The task is to find a crystal with a work function of 3.26 eV, within 0.08 eV, among 11 films with (010) faces that contain nitrogen. Each candidate is calculated separately with PBEsol in VASP 6.6.1.

The mean nearest-neighbour distance of each candidate has been calculated before. The table that follows reports these results.

| candidate | crystal structure | film | mean nearest-neighbour distance (Å) |
|---|---|---|---|
| Ti2Mo2CN(010) | Imm2 | 6.3 Å | 2.01 |
| ZrTiN2(010) | Pmmn | 8.8 Å | 2.11 |
| Zr4CN3(010) | C2/m | 4.9 Å | 2.22 |
| Zr2HfCN2(010) | Imm2 | 4.6 Å | 2.20 |
| Zr4CN(010) | Cmmm | 7.7 Å | 2.23 |
| ZrHf2TiN4(010) | C2/m | 6.3 Å | 2.08 |
| Zr2VN3(010) | Immm | 8.9 Å | 2.13 |
| Ta2NbN3(010) | Imm2 | 13.5 Å | 2.04 |
| HfTiN(010) | Cmmm | 14.9 Å | 2.11 |
| Hf4NbC3N2(010) | Imm2 | 6.8 Å | 2.19 |
| B2AsN(010) | C2/m | 4.0 Å | 1.54 |

Among films with (010) faces that contain nitrogen, a larger mean nearest-neighbour distance has in earlier results mostly gone together with a smaller work function. The search draws on this tendency.

Starting with Ta2NbN3(010), we obtain 4.55 eV. The value lies above the target. A larger mean nearest-neighbour distance is called for, and Zr4CN(010), at 2.23 Å, gives 3.25 eV. This lies within the tolerance. This crystal is the one that was sought.